**Bulk modulus among crystals that contain aluminium**

We look for a crystal with a bulk modulus of 132.68 GPa, allowing 6.00 GPa. There are 12 candidates, all crystals that contain aluminium. The calculations use PET-OMat-S in UPET, one candidate at a time.

Each candidate has a known volume per atom from earlier calculations. See the table.

```
candidate    structure  volume per atom (Å³)
Al3Ga3P2N4          Cm                  13.8
TiAl2             Cmmm                  15.9
AlBO3             R-3c                   8.1
AlGa6Sb4As3        R3m                  27.4
Al2Ga2Sb3P        Cmm2                  27.6
Ti3Ta3Al2          R32                  17.1
TaAlRu2         P4/mmm                  14.8
Ti8Al2C3N3        P3m1                  11.8
Al9CdFeMo        P-6m2                  16.8
Al2InAsN2         Imm2                  15.5
AlB6Sb7             Cm                  19.8
ZrHfAl3C4        P-6m2                  12.0
```

The rule for crystals that contain aluminium is simple. A larger volume per atom mostly comes with a lower bulk modulus. So volume per atom guides the search.

Start with TaAlRu2. The result is 219.44 GPa. Too high. Next is AlB6Sb7, whose volume per atom is larger (19.8 Å³). The result is 85.38 GPa. Draw a straight line through the last two results. It meets the target at a volume per atom of about 18.0 Å³. So we try Ti3Ta3Al2, whose volume per atom is 17.1 Å³. It gives 138.62 GPa. The result meets 132.68 GPa. This is the crystal we sought, found after three runs.